## The volume per atom of Ti2TaCu3 (P3m1) as a function of the pressure

The aim here is to find the pressure at which Ti2TaCu3 (P3m1) has a volume per atom of 13.3 Å³, to within 0.1 Å³, using PET-MAD-S 1.6 in UPET. The choice is restricted to the settings 0, 5, 10 and 15 GPa, since runs are possible at these values only.

The first run, at 0 GPa, gives 14.7 Å³.
It is well established that pressure lowers the volume per atom. With the current value too high, the sensible next choice is 5 GPa, and it yields 14.1 Å³.
A linear estimate from the last two results puts the target near 11.7 GPa. We therefore run at 10 GPa, the closest available setting, and obtain 13.7 Å³.
A linear estimate through the two most recent results points to about 15.0 GPa. At 15 GPa, the nearest setting available, we get 13.3 Å³.
This meets the tolerance, and the search ends here, having taken four runs in total.

All runs mentioned above appear in the table below, arranged in the order in which they were performed.

| pressure (GPa) | volume per atom (Å³) |
|---|---|
| 0 | 14.7 |
| 5 | 14.1 |
| 10 | 13.7 |
| 15 | 13.3 |